A search among crystals of space group I4/mmm for a chosen maximum zone-centre phonon frequency without LO shift

I searched 10 crystals of space group I4/mmm for a maximum zone-centre phonon frequency without LO shift of 181.21 cm⁻¹, allowing 20.00 cm⁻¹. The calculations were made with PET-OMAD-S in UPET 0.3.1, one candidate after another. For all candidates the mean atomic mass was already available, as follows:

| candidate | mean atomic mass (u) |
|---|---|
| YSc2GaN4 | 38.07 |
| Au3BrCl2 | 123.62 |
| MgC2 | 16.11 |
| YSc2InN4 | 43.71 |
| Ti2VCN2 | 31.12 |
| Sc2GaC2 | 36.73 |
| SnPb4Te5 | 158.55 |
| ZrAl3 | 43.04 |
| ZrTi2C3 | 37.17 |
| YSc2AlN4 | 32.73 |

To choose the next candidate, I relied on earlier results for crystals of space group I4/mmm: those with a higher mean atomic mass mostly show a lower maximum zone-centre phonon frequency without LO shift. The search began with Sc2GaC2, which gave 687.32 cm⁻¹. Since this exceeds the target, I turned to a crystal with a higher mean atomic mass, namely Au3BrCl2 (123.62 u), and obtained 177.50 cm⁻¹. This crystal is therefore the one sought, found after two runs.